Among 11 crystals that contain oxygen, I look for one with a band gap of 3.5 eV, within 0.2 eV, calculating one candidate at a time with BLYP in VASP 6.6.1. These values use structures that I first relax with r2SCAN.

The table below lists the mean atomic mass of each candidate, which is already known.

```
candidate          mean atomic mass (u)
Ca2SnO4 (Imma)                     37.6
Ag3PO4 (R3c)                       52.3
Si3GeO8 (C2)                       23.7
V3IrO8 (C2/m)                      39.4
ZrTi3O8 (Pm)                       30.2
Si3GeN4O2 (P1)                     24.5
LaAl2BiO6 (R32)                    49.8
LaAl2BiO6 (I-42m)                  49.8
SiGeO4 (Cc)                        27.5
HfTi2MoO8 (Cmmm)                   41.5
Si3SnO8 (C2)                       27.6
```

Among crystals that contain oxygen, a higher mean atomic mass mostly goes with a smaller band gap, according to earlier results. That guides which candidate I try.

My first calculation is for Ag3PO4 and gives 0.7 eV.

Too low, so I move to a lower mean atomic mass. Ca2SnO4 has 37.6 u and comes out at 2.3 eV.

From the last two results, a straight line gives about 26.6 u for the mean atomic mass. I take SiGeO4 (27.5 u), the nearest candidate left, and get 4.7 eV.

The linear estimate from the last two results points to a mean atomic mass of about 32.5 u. ZrTi3O8 is nearest among those left, with 30.2 u, and comes out at 2.9 eV.

Going by a straight line through the last two results, the target lies near a mean atomic mass of 29.3 u. The closest remaining candidate is Si3SnO8, at 27.6 u, which gives 3.6 eV.

That is within the tolerance, so this is the crystal the search was for.